# Searching crystals that contain zirconium for a target band gap

Which of 11 crystals that contain zirconium has a band gap of 0.679 eV, within 0.100 eV? The band gap is calculated for one candidate at a time. The calculations use LDA in VASP 6.6.1. Before these calculations, the structures were relaxed. The method for that step was PBE+D3(BJ).

The table lists the mean atomic mass of each candidate. These values are already known.

```
candidate,mean atomic mass (u)
ZrSn2S6 (C2/m),58
ZrHf2S6 (P-3m1),71
ZrMoPI (Pmm2),86
ZrTiS6 (Pm),41
ZrSn3Se8 (P-3m1),90
ZrSnTe4 (P2/m),120
ZrMo2O8 (P-3m1),37
ZrSnSe3S (Cm),80
ZrHfCl8 (P2),55
ZrHfSnSe6 (Cm),96
Zr2Br3Cl5 (P1),60
```

For crystals that contain zirconium, earlier results link two properties. When the mean atomic mass is higher, the band gap is mostly smaller. The search follows this trend. Start with ZrSnSe3S. The calculation gives 0.270 eV. That is too low. So the next crystal should have a lower mean atomic mass. The choice is ZrHf2S6, with a mean atomic mass of 71 u. It gives 0.612 eV. The search ends here. This crystal is the one sought.